Question: which of 9 crystals that contain bismuth has a band gap of 0.285 eV, within 0.020 eV? The band gap is calculated for one candidate at a time with LDA (VWN) in FLEUR MaX-R8.1. Prior to the calculations, each structure was relaxed with r2SCAN+rVV10. Already available for all candidates is the mean atomic mass, shown below.

```
candidate     structure  mean atomic mass (u)
Ge2Bi2Te5         P-3m1                 133.5
Pb4Bi4Te5Se5         Pm                 149.9
GaGe2BiSe5         P3m1                  91.0
GeBi2Te4           R-3m                 143.0
GeBiSb3Te7         P3m1                 128.3
GaGe2BiTe5         P3m1                 118.0
GeBi2Se4            R3m                 115.2
PbBi2Te4           R-3m                 162.2
GeBiSb3S7          P3m1                  72.6
```

Within crystals that contain bismuth, the mean atomic mass and the band gap have tended to rise together: those with a higher mean atomic mass mostly have a larger band gap. This informs the choice.

Starting with Pb4Bi4Te5Se5 gives a band gap of 0.535 eV.

The value is above target. A lower mean atomic mass should help, so GaGe2BiTe5 (mean atomic mass 118.0 u) was run next and gives 0.000 eV.

Linear estimate from the last two results: a mean atomic mass of about 135.0 u. The closest candidate left is Ge2Bi2Te5, at 133.5 u, which yields 0.623 eV.

The next choice follows a straight line through the last two results, which reaches the target at a mean atomic mass near 125.1 u. Nearest remaining is GeBiSb3Te7 (128.3 u), with 0.285 eV.

Since this crystal fits, the search stops after four runs.